This section seeks the share of Pt replaced by Co at which FeNiPt2 (Pmm2) attains a mean nearest-neighbour distance of 2.56 Å, to within 0.01 Å, using PBEsol as implemented in VASP. Calculations are available only at 0, 25, 50, 75 and 100 %, so the answer can be given only in terms of these settings.

Starting at 0 %, the first run returns 2.61 Å.

The opening run used a setting at the limit of the range, and its value turned out to be too high. This left only one side of the range open, so the search moved on to 25 %, where the value was 2.57 Å.

With this value inside the tolerance, the search is complete, having taken two runs in total.